## Locating the biaxial strain in the (001) plane at which GeBiSbTe4 (C2/m) attains a given density

At what biaxial strain in the (001) plane does the density of GeBiSbTe4 (C2/m) reach 7.07 g/cm³, within 0.01 g/cm³? We answer this with MACE-MPA-0 calculations in MACE 0.3.16. Runs are limited to -2.4, -1.6, -0.8 and 0 %, and no intermediate settings are available.

We begin at 0 %, which gives 6.93 g/cm³. So far the value is too low. It is known that stretching a crystal usually lowers its density. The search therefore moves to -1.6 %, which gives 7.02 g/cm³. A straight line through the last two runs reaches the target at about -2.49 %. The nearest available setting is -2.4 %, which gives 7.07 g/cm³. This lies within the tolerance, and the search is complete after three runs in total.